The task was to identify which of 9 crystals of space group P-4m2 has a band gap of 0.5 eV within 0.1 eV. The band gap was computed successively for individual candidates with PBE+D4 in VASP 6.6.1. The following table gives the volume per atom of the candidates, taken from earlier calculations.

```
candidate,volume per atom (Å³)
GaInN2,13.43
Hg2TeSe,32.29
Zn2TeSe,25.41
GaInP2,22.68
AlInAs2,25.42
Ga2AsP,21.32
In2SbAs,31.67
Cd2TeSe,31.54
B2SbAs,15.62
```

Earlier results establish a tendency within crystals of space group P-4m2: those with a larger volume per atom mostly have a smaller band gap. The candidates were chosen with this in mind.

1. We began with B2SbAs, for which the band gap is 0.8 eV.
2. As the result exceeds the target, we turned to a crystal with a larger volume per atom, namely GaInP2 (22.68 Å³), which yields 1.0 eV.
3. The value for GaInP2 departs further from the target, against the expected trend, so the volume per atom evidently does not determine the outcome alone. Since the result is too high, Cd2TeSe, whose volume per atom is larger at 31.54 Å³, was calculated next, giving 0.5 eV.

This agrees with the target of 0.5 eV within the tolerance, so this crystal is the one sought, identified after three runs.